Using GPAW 26.7.0 with PW91, we search for the biaxial strain in the (111) plane that brings the minimum direct gap of PbS (rock salt) to 0.39 eV within 0.01 eV. The accessible settings are restricted to -1.5, 0, +1.5 and +3 %.

At 0 %, the result is 0.42 eV.

This is too high, and one run does not show the direction, so a second run follows at −1.5 %. It gives 0.35 eV.

No available setting reaches the target of 0.39 eV within tolerance. The results for the neighbours −1.5 % and 0 % lie on either side, with 0 % closest at 0.42 eV. A straight line between them meets the target at about −0.6 %.